## Adjusting the volume per atom of WO3 (P6/mmm) by varying the biaxial strain in the (11-20) plane

This section shows how the biaxial strain in the (11-20) plane needed for a volume per atom of 14.79 Å³ in WO3 (P6/mmm) can be found by calculation. We accept a deviation of 0.04 Å³ and use r2SCAN in VASP. It should be kept in mind that runs are possible at -1, 0, +1 and +2 % and at no other settings.

A first calculation is made at 0 %. The result is 15.07 Å³. The current value is too high. From physics we expect the following: stretching a crystal usually gives it more volume. Following this, we continue with −1 % and obtain 14.82 Å³. With this result the target is met within the tolerance. In total the search required two runs.